We asked at which biaxial strain in the (001) plane the minimum direct gap of Zr2HfTiO8 (C222) reaches 4.798 eV, to within 0.008 eV, and answered this with G0W0@PBE calculations in VASP. The geometries entering these calculations come from a prior relaxation with PBEsol. Runs could be performed only at -3, -2, -1 and 0 %.

A first run at -3 % gives 4.653 eV. Because the first run was made at an extreme setting and its value came out too low, the search can move in one direction only. With -1 %, the result is 4.766 eV. A straight line through the last two runs reaches the target at about -0.4 %. The nearest available setting is 0 %, which gives 4.803 eV. This value is close enough to the target of 4.798 eV, and no further runs are needed.